A search over the pressure for a given change in volume per atom of WTeSe3O3 (Cmm2)

Using LDA in VASP, we searched for the pressure at which the change in volume per atom of WTeSe3O3 (Cmm2) equalled -2.885 % within 0.600 %. Runs could be carried out only at 1, 2, 3 and 4 GPa, so the search was restricted to these settings.

The first run, at 3 GPa, gave -7.679 %.

The value was too low. Since one run could not tell us the direction, we tried 4 GPa next and obtained -15.950 %.

According to a straight line through the two latest points, the target lay near 2.4 GPa. A run at 2 GPa, as close to this as possible, gave -5.555 %.

The result had moved towards the target without reaching it, so 1 GPa was tried next, with -3.106 % as the result.

The value was within the tolerance of the target, which ended the search.